### Finding the pressure that gives Cu2HgSiS4 (I-42m) the wanted lattice parameter a

Goal: the pressure that brings the lattice parameter a of Cu2HgSiS4 (I-42m) to 5.40 Å, within 0.01 Å. Each run is a calculation with PBEsol in GPAW. For reference, the settings that can be run are 0, 2, 4, 6 and 8 GPa. Values in between cannot be computed directly.

The run at 4 GPa comes out at 5.37 Å.

So far the result is too low. It is known that pressure usually shortens the lattice parameters. That points to 2 GPa as the next setting, and it gives 5.40 Å.

The result is within the tolerance, so no further runs are needed. The search took two runs in total.